Setting the mean nearest-neighbour distance of CoCu2Ag (P3m1) by share of Co replaced by Ni

At which share of Co replaced by Ni does the mean nearest-neighbour distance of CoCu2Ag (P3m1) reach 2.5290 Å, within 0.0010 Å? r2SCAN calculations in the unnamed plane-wave code answer this. Only the settings 0, 25, 50, 75 and 100 % can be computed.

Run one, at 50 %: 2.5355 Å. Above the target, and with one run the way to go is unclear. The run at 75 % gives 2.5288 Å. This is within the tolerance, so the search ends.